For Ga2InTeSe2 (single layer), the strain along the line at right angles to a shortest lattice vector under uniaxial stress is sought at which the minimum direct gap equals 1.49 eV to within 0.01 eV. The calculations use SCAN in GPAW. The crystal structures had been relaxed beforehand with a different method, r2SCAN. Calculations are possible at 0, +1, +2 and +3 % and at no other settings.

The first run, at 0 %, gives 1.55 eV. Since the first run was made at an extreme setting and returned a value that was too high, the search can continue in one direction only. The next run used +2 % and gave 1.42 eV. The last two runs, joined by a straight line, point to about +0.9 %. At +1 %, the nearest setting available, the result is 1.49 eV. The result lies within the tolerance of the target value, so the search is complete after three runs.